**Searching crystals that contain niobium for a target maximum zone-centre phonon frequency without LO shift**

We look for a crystal among 13 crystals that contain niobium with a maximum zone-centre phonon frequency without LO shift of 398.74 cm⁻¹. A result within 20.00 cm⁻¹ counts. Each candidate is calculated on its own with PET-MAD-S 1.6+D3(BJ) in UPET. We already have the mean nearest-neighbour distance for each candidate from earlier calculations. Here they are.

```
candidate,structure,mean nearest-neighbour distance (Å)
Ba2YNbO6,Fm-3m,2.2130
Na2TaNbS6,Fm-3m,2.5980
TaNbN2,Imm2,2.2107
NbGaF8,Cmmm,1.8491
ScNbF8,Amm2,1.9488
Rb2TaNbS6,Fm-3m,2.6238
TaNbP2,Imm2,2.5183
NbInF8,Amm2,1.9726
NbVO5,Pmn2_1,1.7572
TaNbSb2,Imm2,2.7814
NbReMo2S8,Imm2,2.4036
NbP,I4_1md,2.5267
Nb4As3P,C2,2.5697
```

For crystals that contain niobium, earlier results show that the mean nearest-neighbour distance and the maximum zone-centre phonon frequency without LO shift mostly move in opposite ways. So a larger mean nearest-neighbour distance points to a lower maximum zone-centre phonon frequency without LO shift. I chose candidates with this in mind.

The first candidate is NbGaF8. Its maximum zone-centre phonon frequency without LO shift comes out as 747.48 cm⁻¹.

That value is too high. We move to a larger mean nearest-neighbour distance and take NbReMo2S8, whose mean nearest-neighbour distance is 2.4036 Å. The result is 439.86 cm⁻¹.

Fitting a straight line to the last two results, we expect the target at a mean nearest-neighbour distance of about 2.4777 Å. The best match left is TaNbP2, with 2.5183 Å. This gives 373.07 cm⁻¹.

After three runs, the search did not find the wanted crystal. Its mean nearest-neighbour distance should lie between 2.4036 Å and 2.5183 Å, given the search rule and the results so far. We have no untried candidate with a mean nearest-neighbour distance in that range. Of the crystals we tried, TaNbP2 came closest, with 373.07 cm⁻¹.